Worked solution: matching the lattice parameter c of NiPd (C2/m) by choice of share of Ni replaced by Ag

I want the share of Ni replaced by Ag at which NiPd (C2/m) has a lattice parameter c of 4.469 Å, to within 0.003 Å. To find it, I run PBEsol calculations in the unnamed plane-wave code. Runs are only possible at 0, 5.56, 8.33 and 12.5 %.

The first run, at 8.33 %, gives 4.484 Å.

Too high. I need a second run to see which way to move, and at 5.56 % I obtain 4.467 Å. I am now within the tolerance of the target and stop after two runs.